### Tuning the strain normal to the plane of CuAuSnBi (P3m1) through the biaxial strain in the (11-20) plane

We ask at which biaxial strain in the (11-20) plane the strain normal to the plane of CuAuSnBi (P3m1) reaches 1.3 % within 0.3 %, and answer this with SevenNet-l3i5 calculations in SevenNet 0.13.0. We compute this quantity only at -2, -1, +1 and +2 %.

At +1 %, the calculation yields -1.4 %. The value so far is too low. Since a crystal that is stretched in a plane usually gets thinner across it, the next run uses -2 %, which gives 3.0 %.

The straight line through the two most recent points crosses the target at roughly -0.8 %. Running at -1 %, as close as the settings allow, gives 1.4 %. The run at -1 % gives 1.4 % and meets the target of 1.3 %, after three runs in total.

The following table collects every run in the order we carried it out.

| strain (%) | normal strain (%) |
|---|---|
| 1 | -1.4 |
| -2 | 3.0 |
| -1 | 1.4 |